Which of the crystals that contain tantalum reaches the target density

Which of 12 crystals that contain tantalum reaches a density of 13.9 g/cm³ within 0.3 g/cm³? We answer this by calculating each candidate in turn with PBEsol in the unnamed code.

The following table lists the mean atomic mass, known beforehand for every candidate.

```
candidate	structure	mean atomic mass (u)
Ta2Nb3MoC6	P3m1	67.39
Ta2CN	P4/mmm	96.98
TaAlO4	Pnc2	45.32
TaVMoC3	P3m1	60.65
TaAlAgRu	I-4m2	104.22
Ta3VN2	P3m1	103.63
TaRe2	CdI2 type	184.46
ScTa5	P-62m	158.28
TaAlO4	P-4m2	45.32
TaNbVN3	Amm2	61.14
Mg2TaSb3O12	Cmm2	43.71
K2TaBiO6	Amm2	56.41
```

The choice follows a trend in earlier results for crystals that contain tantalum: a higher mean atomic mass usually comes with a higher density.

The search starts with TaAlO4 (Pnc2) and yields 7.5 g/cm³. The value falls short, so we move to Ta3VN2, with a higher mean atomic mass of 103.63 u. It returns 13.7 g/cm³. That matches the target of 13.9 g/cm³, and the search stops after two runs.